Screening crystals of space group P4_32_12 for a target minimum direct gap

The search covers 8 crystals of space group P4_32_12, and ends when a candidate with a minimum direct gap of 6.8 eV, within 0.2 eV, is found. Each PBE calculation is done in VASP.

Previously calculated values of the volume per atom are as follows for each candidate.

| candidate | volume per atom (Å³) |
|---|---|
| SiO2 | 15.36 |
| Ge | 21.49 |
| TeO2 | 15.74 |
| TeS2 | 28.28 |
| TeSe2 | 32.60 |
| Si | 18.36 |
| GeO2 | 15.78 |
| CO2 | 7.83 |

The choice is guided by earlier results for crystals of space group P4_32_12: in these, the minimum direct gap is mostly smaller where the volume per atom is larger. Si is tried first and gives 1.4 eV. The result falls short of the target, so a crystal with a smaller volume per atom is needed. CO2, with 7.83 Å³, gives 6.7 eV. This is the crystal that matches 6.8 eV, so the search finishes here.